# Locating a desired mean nearest-neighbour distance among crystals that contain oxygen

Here the aim was a mean nearest-neighbour distance of 1.87 Å, within 0.01 Å, among 10 crystals that contain oxygen. Each candidate was calculated in turn at the MACE-MPA-0 level in MACE. Each candidate's mean atomic mass, known in advance, appears in the table below.

```
candidate   structure  mean atomic mass (u)
ZnCdSnO4       Pmc2_1                  51.5
MgZnCd4O6        P3m1                  52.9
CuSnO2             Pm                  53.6
Ti2SnO6          C222                  34.5
Zn2SiO4          Pbam                  31.8
ReWO6          P4/mbm                  58.3
ScIn3O6            Cm                  48.5
Lu3TaO7        C222_1                  74.4
Ba2RuBO6        Fm-3m                  48.3
BaZrHfSnO6        I-4                  62.2
```

The choice of the next candidate was based on earlier results for crystals that contain oxygen, in which a higher mean atomic mass mostly accompanies a larger mean nearest-neighbour distance.

Starting with Ba2RuBO6, we obtain a mean nearest-neighbour distance of 2.04 Å. Being too high, the value calls for a lower mean atomic mass. For Zn2SiO4, with 31.8 u, the result is 1.87 Å. No other candidates were needed, because this crystal meets the target of 1.87 Å within the tolerance.